Which of 10 crystals of four elements has a mean nearest-neighbour distance of 2.94 Å, within 0.02 Å? The mean nearest-neighbour distance is calculated for one candidate at a time with PET-OMAD-S+D3(BJ) in UPET.

The following table gives the known mean atomic mass of each candidate.

| candidate | structure | mean atomic mass (u) |
|---|---|---|
| Al3SbAsP | Imm2 | 51.43 |
| ZrTiPb2O6 | P4mm | 64.95 |
| Al6GaAs6P | Imm2 | 50.87 |
| AlInAsP | R3m | 61.92 |
| LiInCd2Se4 | I-42m | 82.81 |
| Zn5TeSeS3 | Imm2 | 62.97 |
| Bi2Sb2Te3Se3 | Cm | 128.12 |
| Sc3AlInN5 | Cm | 34.67 |
| ScGa2In3N6 | C2/m | 51.08 |
| AlGa2In3As6 | P-4m2 | 80.03 |

For crystals of four elements, previous results link the two properties. A higher mean atomic mass usually comes with a larger mean nearest-neighbour distance. This guides the choice.

1. The first candidate is AlGa2In3As6. Its mean nearest-neighbour distance comes out as 2.49 Å.
2. The next candidate, Bi2Sb2Te3Se3, has a higher mean atomic mass of 128.12 u, since the last result was too low. It gives 2.95 Å.

This lies within the tolerance. This crystal is the one that was sought.